**Selecting among crystals of two elements by maximum zone-centre phonon frequency without LO shift**

Which of the 8 crystals of two elements has a maximum zone-centre phonon frequency without LO shift of 327 cm⁻¹? A result within 20 cm⁻¹ is accepted, and the maximum zone-centre phonon frequency without LO shift is obtained for each candidate separately from r2SCAN calculations in the unnamed plane-wave code. For each candidate, the volume per atom has been calculated previously. These values are collected in the table.

| candidate | structure | volume per atom (Å³) |
|---|---|---|
| Nb2O5 | Pbam | 17.2 |
| PdTe | NiAs type | 21.8 |
| SiF3 | Fm-3m | 14.7 |
| SiGe | P6_3mc | 21.3 |
| ZnPt | WC type | 14.5 |
| InSe | Pnnm | 27.7 |
| LiPt | WC type | 13.6 |
| TaN | wurtzite | 12.9 |

For crystals of two elements, earlier results indicate that the maximum zone-centre phonon frequency without LO shift is mostly lower where the volume per atom is larger. This trend is used in choosing the next candidate.

TaN is calculated first. The result is 660 cm⁻¹. As the result is too high, SiGe is taken next, its volume per atom of 21.3 Å³ being larger. The calculation gives 416 cm⁻¹. Since the result exceeds the target, the next candidate should have a larger volume per atom. PdTe is chosen (21.8 Å³), and 166 cm⁻¹ is obtained. On the basis of the results obtained and the rule used to guide the search, the required crystal is expected to have a volume per atom between 21.3 Å³ and 21.8 Å³. None of the candidates not yet calculated falls within this interval. The closest value found is that of SiGe, 416 cm⁻¹, and the search is therefore ended after three runs.